## Matching a required mean nearest-neighbour distance within crystals that contain gallium

I want to find which of the 12 crystals that contain gallium reaches a mean nearest-neighbour distance of 2.4444 Å, within 0.0060 Å. To answer this I calculate one candidate at a time with GFN1-xTB in tblite. For each candidate I already have the mean atomic mass:

| candidate | structure | mean atomic mass (u) |
|---|---|---|
| Ga5As2P2N | R3m | 57.44 |
| Al7GaAs6P2 | Imm2 | 48.13 |
| Ga4In3P7 | R3m | 60.01 |
| Al2Ga2As3P | P-4m2 | 56.14 |
| Ga4SbP3 | Amm2 | 61.70 |
| Ga4SbAsP2 | Pmm2 | 67.19 |
| Al4Ga2As5P | P3m1 | 54.41 |
| Ga5In2P7 | R3m | 56.79 |
| Ga5SbAs6 | P31m | 76.66 |
| AlGaAsP | P-4m2 | 50.65 |
| Al2GaInBAs5 | R3m | 62.39 |
| Al3Ga2As3P2 | Cm | 50.71 |

Among crystals that contain gallium, a higher mean atomic mass has mostly gone with a larger mean nearest-neighbour distance in earlier results, so I chose the next candidate on that basis.

First run: Ga4SbP3, giving 2.4612 Å. That is too high, so the next candidate should have a lower mean atomic mass. I chose Ga5As2P2N, whose mean atomic mass is 57.44 u. It gives 2.3309 Å. Linear estimate from the last two results: a mean atomic mass of about 61.15 u. Nearest remaining candidate: Ga4In3P7, with 60.01 u. Result: 2.4472 Å. This is the crystal I was looking for, so the search ends here.